At which pressure does the volume per atom of Ta2WC3 (C2/m) come to 10.547 Å³, within 0.020 Å³? Calculations with PBEsol in the unnamed code answer this. Only the settings 0, 5, 10 and 15 GPa can be run.

The first run, at 10 GPa, gives 10.415 Å³. Pressure lowers the volume per atom. With the value too low, this points to 0 GPa as the next setting. Result: 10.695 Å³. A straight line through the last two runs reaches the target at about 5.3 GPa. The nearest available setting is 5 GPa, which gives 10.550 Å³. This is within tolerance of the target, and the search ends.